# Controlling the strain normal to the plane of BiSCl (Pnma) with the biaxial strain in the (001) plane

To find the biaxial strain in the (001) plane at which BiSCl (Pnma) has a strain normal to the plane of -0.787 % (within 0.200 %), I ran r2SCAN+D3(BJ) calculations in VASP 6.6.1. The set of possible settings is fixed: -1, -0.5, +0.5 and +1 %.

The first run, at -0.5 %, gives 0.848 %.

So far the value is too high. The next setting follows from the fact that a crystal that is stretched in a plane usually gets thinner across it, which points to +0.5 %. Its result is -0.766 %.

The value is acceptably close to -0.787 %, so no further runs are needed.